Locating a given Young's modulus among crystals of three elements

Calculations with r2SCAN in the unnamed plane-wave code are used to find, among 11 crystals of three elements, one whose Young's modulus equals 429.38 GPa within 10.00 GPa. One candidate is calculated at a time.

The volume per atom of each candidate is known from earlier calculations and is listed below.

```
candidate  structure  volume per atom (Å³)
TaNbRu2       P4/mmm                  15.9
Hf3Sn3N8         P-6                  16.8
Zn2AlCu5      I4/mmm                  12.3
LaNbO4          P2/c                  13.8
ZnSnP2         I-42d                  22.6
GaAlAs2       P4/mmm                  18.6
Mo2AsP         P-6m2                  15.2
Sc3ZrN4        Pm-3m                  11.5
Zr3AlN          Cmcm                  17.5
WMoGe            R3m                  15.9
Lu3InN4       I4/mmm                  13.2
```

In earlier results for crystals of three elements, the Young's modulus was mostly lower when the volume per atom was larger. This tendency is used to select among the candidates.

1. The first candidate is Zn2AlCu5, with a Young's modulus of 128.90 GPa.
2. This result is too low. A crystal with a smaller volume per atom is therefore next. This is Sc3ZrN4, with a volume per atom of 11.5 Å³. It gives 425.15 GPa.

As the result falls within the tolerance, this crystal is the one the search was for.